### Dependence of the basal-plane lattice thermal conductivity at 300 K of SnO2 (rutile) on biaxial strain in the (001) plane

At which biaxial strain in the (001) plane does SnO2 (rutile) reach a basal-plane lattice thermal conductivity at 300 K of 31.90 W/(m K), within 0.20 W/(m K)? This is determined by calculations with PBEsol in Quantum ESPRESSO. The permitted settings are -1.5, 0, +1.5 and +3 %. No other values can be requested.

The search starts at 0 %, which gives 31.37 W/(m K). Since the result falls short of the target and one run cannot show the trend, +3 % is tried next. Result: 23.14 W/(m K).

The previous change increased the deviation. A run at -1.5 %, in the opposite direction, gives 31.94 W/(m K). That lies within the tolerance, so no further runs are made. The interpolated setting for exactly 31.90 W/(m K) is about -1.39 %.